Which of the films that contain aluminium has the wanted ionisation energy

Which of these 11 films that contain aluminium comes to an ionisation energy of 5.644 eV, within 0.100 eV? Each is calculated in turn with r2SCAN+rVV10 using VASP. Before these calculations, the crystal structures had been relaxed with PBE. Known from earlier work, the band gap of each candidate is shown below.

| candidate | crystal structure | film | band gap (eV) |
|---|---|---|---|
| Al3GaSb3As(11-20) | R3m | 6.5 Å | 0.3 |
| AlGa2N3(11-20) | P3m1 | 8.0 Å | 1.9 |
| Al2O3(0001) | R-3c | 13.1 Å | 5.5 |
| Al5Ga3In2N10(11-20) | – | 8 Å, In at the surface | 1.6 |
| Al5As2N3(100) | I-4m2 | 7.1 Å | 0.2 |
| AlNO4(100) | I-4 | 9.2 Å | 3.1 |
| GaAlN2(11-20) | – | 8 Å, Ga at the surface | 2.4 |
| GaAlSb2(11-20) | P3m1 | 8.8 Å | 1.2 |
| Sc4Al3Ga2N9(10-10) | – | 8 Å, Ga at the surface | 0.2 |
| Lu2Sc4Al3N9(10-10) | – | 8 Å, Lu at the surface | 0.7 |
| Al4SbAsP2(010) | Cm | 10.1 Å | 0.9 |

The choice of candidate follows a pattern seen earlier for films that contain aluminium. Where the band gap is larger, the ionisation energy is mostly higher as well.

1. The first candidate is GaAlSb2(11-20), with an ionisation energy of 5.153 eV.
2. This is too low, so a crystal with a larger band gap is next: AlGa2N3(11-20), with 1.9 eV. It gives 5.847 eV.
3. The last two results, joined by a straight line, reach the target at a band gap of about 1.7 eV. Next comes Al5Ga3In2N10(11-20), the closest left at 1.6 eV, which gives 5.365 eV.

No crystal meeting the condition was found in three runs. Taken together with the guiding rule, the results narrow the wanted band gap to the interval between 1.6 eV and 1.9 eV. The untried candidates all lie outside it, so the search ends. The closest value obtained was 5.847 eV, for AlGa2N3(11-20).